The aim was to find, among 13 crystals of the Cu3Au type, one whose Debye temperature is 314.6 K to within 9.0 K, calculating candidates one after another with PBE in GPAW. For each candidate the mean nearest-neighbour distance is already known from earlier calculations:

```
candidate  mean nearest-neighbour distance (Å)
VAg3                                      2.92
TiZn3                                     2.77
FeCu3                                     2.59
LuIn3                                     3.25
VPd3                                      2.76
HfRh3                                     2.80
MgAg3                                     2.94
Co3Mo                                     2.54
LuGa3                                     2.98
LuAl3                                     2.96
ScPt3                                     2.83
LuTl3                                     3.35
Ni3Pt                                     2.58
```

Since crystals of the Cu3Au type with a larger mean nearest-neighbour distance have mostly shown a lower Debye temperature in earlier results, the candidates are chosen with this in mind. We started with VAg3, which gives 229.8 K. This is too low, so we turned to a crystal with a smaller mean nearest-neighbour distance: VPd3, whose mean nearest-neighbour distance is 2.76 Å, gives 385.2 K. A linear estimate from the last two results points to a mean nearest-neighbour distance of about 2.83 Å. Among those left, ScPt3 (2.83 Å) is closest, with a result of 313.1 K. That is close enough to the target, 314.6 K, and the search ends with this crystal after three runs.